Find the pressure for which the elastic constant C11 of Si (diamond) equals 161.75 GPa, within 2.00 GPa. The calculations use PBE and run in VASP. The runs can be done at 0, 2, 4, 6 and 8 GPa. No other settings are possible.

We start at 4 GPa. The result is 170.01 GPa. Too high. With one point we cannot tell which way to move. So we try 6 GPa. The result is 177.84 GPa. Draw a straight line through the last two results. It meets the target near 1.9 GPa. We run at 2 GPa, the closest setting. The result is 161.82 GPa. This is within the tolerance, so the search ends.

The next table sums up every run described above. The order is the order of the runs.

<table>
<tr><th>pressure (GPa)</th><th>C11 (GPa)</th></tr>
<tr><td>4</td><td>170.01</td></tr>
<tr><td>6</td><td>177.84</td></tr>
<tr><td>2</td><td>161.82</td></tr>
</table>